Which of the crystals of the CsCl type has the desired maximum zone-centre phonon frequency without LO shift?

The aim was to find, among 12 crystals of the CsCl type, a crystal whose maximum zone-centre phonon frequency without LO shift is 141 cm⁻¹ to within 6 cm⁻¹. Each candidate was calculated separately using PET-OMat-S in UPET 0.3.1. The table below gives the mean nearest-neighbour distance of the candidates, taken from earlier calculations.

```
candidate  mean nearest-neighbour distance (Å)
TiRu                                      2.67
AlRu                                      2.60
CoW                                       2.60
FeMo                                      2.61
HfIn                                      3.06
TaMo                                      2.80
CaCd                                      3.34
ThBi                                      3.42
TmMg                                      3.24
BaCd                                      3.70
CuRh                                      2.57
DyZn                                      3.09
```

For crystals of the CsCl type, previous results indicate that the mean nearest-neighbour distance and the maximum zone-centre phonon frequency without LO shift tend to move in opposite directions: where the mean nearest-neighbour distance is larger, the maximum zone-centre phonon frequency without LO shift is mostly lower. This informs the order of candidates.

For the first candidate, DyZn, the maximum zone-centre phonon frequency without LO shift comes out as 124 cm⁻¹. Since the result is below the target, I chose a crystal with a smaller mean nearest-neighbour distance, namely HfIn (3.06 Å), which gave 142 cm⁻¹. This crystal is therefore the one that was sought.